Target: an effective hole mass of 0.143 mₑ ± 0.020 mₑ, sought among 10 crystals that contain zinc. Each candidate is a separate PBEsol calculation in Quantum ESPRESSO 7.5. The table below lists the band gap of each candidate, taken from earlier calculations.

| candidate | band gap (eV) |
|---|---|
| ZnBeCdTe3 (P3m1) | 1.145 |
| Zn4HgTe5 (R3m) | 0.419 |
| Zn4TeSeS2 (Cm) | 0.865 |
| Zn6CdHgS8 (P3m1) | 0.792 |
| ZnCd2Te3 (Pm) | 0.723 |
| Zn3CdS4 (P-43m) | 1.715 |
| Mg3Zn2CdS6 (P3m1) | 1.890 |
| Zn5Cd2S7 (R3m) | 1.387 |
| Zn2AlGa3O8 (R-3m) | 2.824 |
| MgZn2CdS4 (Pm) | 1.769 |

Earlier results for crystals that contain zinc show that those with a larger band gap mostly have a larger effective hole mass, and this guided the choice of candidates.

The search begins with ZnBeCdTe3, whose effective hole mass comes out at 0.250 mₑ. The value is above the target, so Zn4TeSeS2 is chosen for its smaller band gap of 0.865 eV. Its result is 0.302 mₑ. Zn4TeSeS2 did not follow the expected tendency and moved away from the target, so band gap is only a partial guide. Further candidates follow. As the result exceeds the target, the next candidate has a smaller band gap. ZnCd2Te3 (0.723 eV) yields 0.160 mₑ. That matches 0.143 mₑ closely enough, so the search stops after three runs.